To find the biaxial strain in the (001) plane at which AlB2N3 (I-4m2) attains a Poisson's ratio of 0.1895, within 0.0020, we performed a series of PBEsol calculations with Quantum ESPRESSO. Since runs are possible only at -1.6, -0.8, 0, +0.8 and +1.6 %, the answer is restricted to these values.

The search started from 0 %, which gives a value of 0.2050.

The result lies above the target. Because one run alone does not indicate the direction of change, we carried out a second calculation at +0.8 %, which yields 0.1971.

From a linear estimate through the previous two runs, the target should lie at about +1.57 %. The closest setting that can be used is +1.6 %, and it gives 0.1899.

The result is thus within the tolerance, and the search concluded after three runs in total.